I searched for the thickness of a film with (11-20) faces at which the electron affinity of Al2InN3 (P3m1) comes to 3.937 eV, with a tolerance of 0.009 eV, running PBE+D3 in SIESTA 5.4.2. The crystal structures come from a prior PBE relaxation. The only settings I can do runs at are 4.9, 6.5, 8.1 and 9.8 Å.

I started at 8.1 Å and got 3.971 eV. The value is above the target, and with a single point I can't tell the direction, so I tried 6.5 Å next, which gives 3.985 eV. That moves the value the wrong way, so I went to 9.8 Å instead. The result is 3.936 eV. Since this is within the tolerance, I ended the search here.